The in-plane stress of Ge2Sn2Te3S (Cm) as a function of biaxial strain in the (010) plane

In this example, runs with PBE in VASP are made at different settings of biaxial strain in the (010) plane until the in-plane stress of Ge2Sn2Te3S (Cm) lies within 0.100 GPa of -0.753 GPa. The setting can take only the values -2, -1, +1 and +2 %, and each run uses one of these.

The search starts at +1 %. The result there is 0.626 GPa. The value so far is too high. Since more stretching needs more tensile stress, the next setting is -2 %, which gives -1.513 GPa.

A linear estimate gives about -0.9 %. The next run uses the nearest available setting, -1 %, and yields -0.704 GPa. The target is reached within the tolerance after three runs, and the search ends here.